The strain along [1-100] under uniaxial stress that brings ZnCdSe2 (P3m1) to a chosen volume per atom

At what strain along [1-100] under uniaxial stress does the volume per atom of ZnCdSe2 (P3m1) reach 24.971 Å³, within 0.020 Å³? Calculations with Stillinger-Weber in LAMMPS answer the question. Runs were possible at a fixed set of values, namely -3, -2, -1 and 0 %.

We start at -2 %. The result is 24.858 Å³. The value stands too low at this point. Because stretching a crystal usually gives it more volume, the right move is clear. The search goes to 0 %. There it finds 25.079 Å³. The last two runs define a straight line. It hits the target at roughly -1.0 %. At -1 %, the nearest setting, the value is 24.969 Å³. The value falls within the tolerance. With three runs, the search is complete.